## Searching crystals of space group P4/nmm that contain chlorine for a set minimum optical phonon frequency

Which of 10 crystals of space group P4/nmm that contain chlorine had a minimum optical phonon frequency of 22.0 cm⁻¹, within 3.0 cm⁻¹? We calculated one candidate after another with PBE in Quantum ESPRESSO.

From earlier calculations, the candidates had the following values of volume per atom:

| candidate | volume per atom (Å³) |
|---|---|
| BaHCl | 23.764 |
| CaHCl | 18.116 |
| CaClF | 17.684 |
| PbClF | 21.072 |
| SrClF | 20.392 |
| SrHCl | 19.911 |
| BaBrCl | 33.286 |
| PbBrCl | 31.673 |
| Ag2BrCl | 23.578 |
| YClO | 17.210 |

In earlier results for crystals of space group P4/nmm that contain chlorine, the minimum optical phonon frequency was mostly lower when the volume per atom was larger. The candidates were chosen with this in mind. We started with PbClF, which gave 36.2 cm⁻¹. To bring the value down, we picked Ag2BrCl, with a larger volume per atom of 23.578 Å³, and obtained 23.2 cm⁻¹. This was the crystal the search had been looking for, found after two runs.